Among 11 crystals of space group P4/mmm, I look for one whose density is 2.38 g/cm³ within 0.30 g/cm³. Each candidate gets its own PBE calculation in the unnamed code.

For every candidate, the mean atomic mass is known in advance and given below.

```
candidate  mean atomic mass (u)
CdS4                         48
MoS3                         48
Sb2S                         92
Ca                           40
Cs2SrBr4                     96
NaVP                         35
CaH                          21
ScZrF4                       35
Bi3F                        161
Y2TaN3                       67
CrMoGe4                      73
```

The choice follows what earlier results show for crystals of space group P4/mmm, namely that the density tends to rise with the mean atomic mass.

I start with CrMoGe4, which gives 8.23 g/cm³.

Above the target. A crystal with a lower mean atomic mass comes next, CaH with 21 u, giving 1.56 g/cm³.

The result is below the target. Next is NaVP, with a higher mean atomic mass of 35 u, which gives 2.59 g/cm³.

That matches the target of 2.38 g/cm³ within the tolerance, and I stop after three runs.